At which biaxial strain in the (001) plane does the mean nearest-neighbour distance of Zr3W3C5 (Cm) reach 2.130 Å, within 0.001 Å? Calculations with rev-vdW-DF2 in CP2K answer this. The calculations are limited to -2, -1, 0, +1 and +2 %.

First result: 2.133 Å, at 0 %.

−1 % is run next, because the value is too high and stretching a crystal usually moves its atoms apart. It gives 2.130 Å.

The target, 2.130 Å, is met within tolerance, and the search ends.